### Search for a target maximum zone-centre phonon frequency without LO shift among crystals that contain palladium

This record addresses the following question: which of 10 crystals that contain palladium has a maximum zone-centre phonon frequency without LO shift of 201 cm⁻¹, within 8 cm⁻¹? The maximum zone-centre phonon frequency without LO shift is calculated for one candidate at a time with rev-vdW-DF2 in VASP.

Listed below is the mean atomic mass of each candidate, which is known beforehand.

| candidate | structure | mean atomic mass (u) |
|---|---|---|
| Al2Pd | antifluorite | 53.5 |
| CuPd2Sn | P4/mmm | 98.8 |
| Mg2Pd | antifluorite | 51.7 |
| PdPtS2 | R3m | 91.4 |
| PdPtSe2S2 | Pc | 87.3 |
| Cd2Pd | I4/mmm | 110.4 |
| PdSeS | Pca2_1 | 72.5 |
| PdSn2 | I4/mmm | 114.6 |
| Pd3Sn | Cu3Au type | 109.5 |
| FePd | CsCl type | 81.1 |

Among crystals that contain palladium, a higher mean atomic mass has mostly gone with a lower maximum zone-centre phonon frequency without LO shift in earlier results, and the search uses this as a guide.

The first calculation, for PdPtS2, yields 304 cm⁻¹. As the result exceeds the target, the next candidate should have a higher mean atomic mass. PdSn2, with 114.6 u, yields 122 cm⁻¹. A straight line through the last two results puts the target at a mean atomic mass of about 104.5 u. Of the remaining candidates, Pd3Sn comes nearest (109.5 u) and gives 199 cm⁻¹. This value lies within the tolerance, which identifies the crystal sought. The search stops after three runs.